**Finding the strain along [111] under uniaxial stress that gives FeCo (CsCl type) a wanted density**

We want to find the strain along [111] under uniaxial stress at which FeCo (CsCl type) attains a density of 8.59 g/cm³, to within 0.01 g/cm³. This is done with a series of calculations using PBEsol in GPAW 26.7.0. The calculations, however, can only be carried out at -2, -1, 0, +1 and +2 %, and at no other settings.

The first run, at -1 %, gives 8.64 g/cm³.
The result up to this point is too high. It is known that stretching a crystal usually lowers its density, so the setting has to be shifted accordingly, and with 0 % the calculation gives 8.59 g/cm³.
Since this is within the tolerance, no further runs are needed, and the search ends after two runs.